Calculations with PBEsol, performed in VASP, are used to determine the pressure at which LaCu4Pd (R3m) attains a change in volume per atom of −6.715 %, to within 0.300 %. The set of settings at which calculations were possible is limited to 3, 6, 9 and 12 GPa.

Calculated at 6 GPa, the value is −4.622 %.

The result exceeds the target, but one run alone does not show which way to move. A second run at 3 GPa gives −2.468 %.

A straight line through the last two results reaches the target at about 8.9 GPa. The nearest available setting is 9 GPa, which gives −6.511 %.

This value meets the target of −6.715 % within the tolerance, so no further runs are required.